At what share of Zn replaced by In does the lattice parameter a of BaZn2O3 (Immm) come to 3.5147 Å, within 0.0010 Å? This is answered by calculations with PBEsol, carried out in the unnamed code. The settings covered by the runs are 0, 5.56, 10 and 25 %. No other settings can be checked with this data.

The first run, at 0 %, gives 3.4933 Å. The search started at one end of the available settings. That first value is too low, so the remaining candidates all lie on one side, and 5.56 % comes next. Its result is 3.5046 Å. The last two runs define a straight line that meets the target at about 10.5 %. The nearest setting available is 10 %, where the calculation gives 3.5110 Å. That moved toward the target without reaching it. Going further, to 25 %, gives 3.5151 Å. The result is within the tolerance, so the search stops here.